This search looks for the pressure that gives KBr (rock salt) an effective hole mass of 1.14 mₑ, with a tolerance of 0.01 mₑ. All runs use rSCAN in Quantum ESPRESSO. The crystal structures were relaxed beforehand with r2SCAN. The available settings are limited to 0, 1, 2 and 3 GPa.

The run at 0 GPa comes first and gives 1.37 mₑ.

With the extreme setting, the first result was too high. The search therefore continued on the one remaining side with 1 GPa, which gave 1.27 mₑ.

A straight line through the last two runs reaches the target at about 2.3 GPa. The nearest available setting, 2 GPa, gives 1.19 mₑ.

A linear estimate points to roughly 2.6 GPa, so the next run is at the nearest setting, 3 GPa. It gives 1.13 mₑ.

This meets the target of 1.14 mₑ within the tolerance, and the search stops after four runs.